### Target mean nearest-neighbour distance of Co2Cu3 (R-3m): scan over biaxial strain in the (0001) plane

The question was at which biaxial strain in the (0001) plane the mean nearest-neighbour distance of Co2Cu3 (R-3m) would come to 2.4307 Å, with a tolerance of 0.0060 Å. Calculations with MACE-MPA-0 in MACE were used to answer it. Runs could be carried out only at -3, -1.5, 0, +1.5 and +3 %.

The first run, at +3 %, gave 2.5472 Å.
Because stretching a crystal usually moves its atoms apart, a value that was too high pointed towards 0 %. The run at 0 % gave 2.5088 Å.
The last step went the right way but not far enough, so the next run was made further on, at -1.5 %. It gave 2.4712 Å.
A straight line through the last two runs reached the target at about -3.1 %. The nearest available setting was -3 %, which gave 2.4335 Å.
That result was close enough to 2.4307 Å, so the search stopped after four runs.